## Adjusting pressure to reach a target lattice parameter c for RbPbI2Br (P4/mmm)

This search looks for the pressure at which the lattice parameter c of RbPbI2Br (P4/mmm) equals 5.67 Å within 0.01 Å. Each run is a PET-OMAD-S calculation in UPET 0.3.1. Only the following settings can be used for a run: 0, 1, 2, 3 and 4 GPa.

My first run is at 0 GPa and gives 5.84 Å.

So far the result has been too high. Pressure usually shortens the lattice parameters, which is why I chose 2 GPa for the next run. The result was 5.67 Å.

This result is close enough to the target of 5.67 Å, and I end the search after two runs.